Task: find the pressure at which the volume per atom of GeBi2Te2S2 (I-4m2) reaches 26.23 Å³, within 0.30 Å³. Calculations with PBE in CP2K. Runs are available only at 0, 2, 4 and 8 GPa.

First run at 0 GPa gives 28.90 Å³. 4 GPa was chosen next because pressure lowers the volume per atom and the value so far is too high. It gives 26.80 Å³. Right direction, not far enough. Next at 8 GPa: 25.28 Å³. Search ends without a match. The target, 26.23 Å³, falls between the results for the adjacent settings 4 GPa and 8 GPa, and both miss the tolerance. 4 GPa comes closest with 26.80 Å³. A straight line between them crosses the target near 5.5 GPa.